At which biaxial strain in the (100) plane would the mean nearest-neighbour distance of CdPd2Pt (C2/m) come to 2.759 Å, within 0.001 Å? We answered this with PBEsol runs in CP2K. Only the settings 0, +0.75, +1.5 and +2.25 % were accessible to the calculations.

We started at +0.75 %, which gave 2.767 Å. As the value was too high and the direction unclear, we made a second run at 0 %. The result was 2.771 Å. From a straight line through the last two points, the target lay at about +2.25 %. The run at +2.25 %, the nearest setting, gave 2.759 Å. This was within the tolerance, and the search ended after three runs.